The aim is to find the biaxial strain in the (001) plane at which Na2Zn2SiSe (P4mm) has a mean nearest-neighbour distance of 2.6574 Å, to within 0.0020 Å. Each trial setting is calculated with PET-OMAD-S using UPET. Runs are available at -3, -1.5, 0, +1.5 and +3 % and at no other settings.

A first calculation at 0 % returns 2.6737 Å. The value obtained so far is too high. Since stretching a crystal usually moves its atoms apart, the next run uses -3 %, which gives 2.6535 Å. The target is bracketed by the runs at -3 % and 0 %. A run at -1.5 %, in between, gives 2.6639 Å. The target of 2.6574 Å is bracketed by the results of the adjacent settings -3 % and -1.5 %, and neither result lies within the tolerance. This ends the search without a match. The best available is -3 %, with 2.6535 Å, while a straight line between the two results gives about -2.4 % as the setting that would reach the target.

The following table gathers the runs described above, kept in the order in which they were done.

```
strain (%),mean nearest-neighbour distance (Å)
0,2.6737
-3,2.6535
-1.5,2.6639
```